For Ba2Zn3As2O2 (I4/mmm), the strain normal to the plane is to be brought to -0.9 % within 0.2 % by choosing the biaxial strain in the (100) plane. Runs use PBEsol+D3 in SIESTA. Calculations are limited to -3, -1.5, +1.5 and +3 %.

A first run is made at +3 %. It gives -1.7 %. +1.5 % is tried next because the value so far is too low and a crystal that is stretched in a plane usually gets thinner across it. The result is -0.9 %. This lies close enough to the target of -0.9 %, and the search stops after two runs.